# Finding the thickness of a film with (11-20) faces that gives BeO (wurtzite) a chosen electron affinity

At which thickness of a film with (11-20) faces does BeO (wurtzite) have an electron affinity of 1.41 eV, within 0.02 eV? Calculations with PBEsol in Quantum ESPRESSO 7.5 provide the answer. We cannot choose the setting freely, because runs are possible only at 4, 5.4, 6.7 and 8.1 Å.

The first run, at 4 Å, gives 1.68 eV. Since the first run, made at the end of the range, gave a value that was too high, every setting that could lower it lies on the same side. We take 5.4 Å next and find 1.47 eV. We continue in the same direction to 6.7 Å, since the last step did not go far enough, and obtain 1.40 eV. With this value inside the tolerance, the search is complete after three runs.